Screening of point defects in crystals that contain silver with respect to defect formation energy

Which of 10 point defects in crystals that contain silver has a defect formation energy of 1.479 eV, within 0.060 eV, was determined by calculating the defect formation energy of the candidates one by one with PBEsol in GPAW 26.7.0. For each candidate, the maximum shift of a host atom obtained in earlier calculations is summarized in the table below.

| candidate | crystal structure | defect | max. shift of a host atom (Å) |
|---|---|---|---|
| AlCuAg | P3m1 | Ag-on-Al antisite, cell of 27 atoms | 0.086 |
| Li3Ag | Fm-3m | H interstitial, cell of 33 atoms | 0.310 |
| AgP2 | P2_1/c | H interstitial, cell of 25 atoms | 0.258 |
| Cs2AgBiF6 | Fm-3m | H interstitial, cell of 31 atoms | 2.208 |
| AgCl | rock salt | Cl vacancy, cell of 31 atoms | 0.725 |
| AgBiSe2 | R-3m | Ag-on-Bi antisite, cell of 28 atoms | 0.091 |
| Al3Ag | Cmmm | Al-on-Ag antisite, cell of 32 atoms | 0.067 |
| Li2AgSn | Heusler | Ag-on-Sn antisite, cell of 32 atoms | 0.061 |
| Li3Ga2Ag3 | P-6m2 | Ga vacancy (site 1 of 2), cell of 23 atoms | 0.078 |
| Sr2AgPtAs2 | P-6m2 | Pt-on-Ag antisite, cell of 24 atoms | 0.058 |

For point defects in crystals that contain silver, earlier results indicate that the defect formation energy is mostly higher when the maximum shift of a host atom is larger. This relation was applied in selecting the candidates. Initially, the Ga vacancy in Li3Ga2Ag3 was calculated, and its defect formation energy was found to be 0.815 eV. This result is too low, so a crystal with a larger maximum shift of a host atom was chosen next: the Cl vacancy in AgCl, whose maximum shift of a host atom is 0.725 Å. It gave 0.589 eV. The value for the Cl vacancy in AgCl runs against the assumed trend and lies further from the target, which shows that more than the maximum shift of a host atom is involved. Further candidates were considered. A crystal with a larger maximum shift of a host atom was required, since the result was too low. For the H interstitial in Cs2AgBiF6, with 2.208 Å, the calculation yielded 1.489 eV. With this value, the crystal sought was found, and no further candidates were examined.